This section looks for the strain along [0001] under uniaxial stress that gives Cr2Te3 (R-3) a density of 7.350 g/cm³, within 0.007 g/cm³. All runs use LDA in the unnamed plane-wave code. Calculations are available only at 0, +1.2, +2.4 and +3.6 %.

The first run is at +3.6 %. It gives 7.296 g/cm³. A result that is too low calls for a change of setting. The change is chosen because stretching a crystal usually lowers its density. +1.2 % is taken next. It yields 7.362 g/cm³. The runs at +1.2 % and +3.6 % lie on either side of the target. A run at +2.4 % follows. Its result is 7.329 g/cm³. The search ends without a match. The results for the adjacent settings +1.2 % and +2.4 % bracket the target of 7.350 g/cm³. Both miss the tolerance. The nearer result is 7.362 g/cm³, from +1.2 %. A straight line between them crosses the target at about +1.6 %.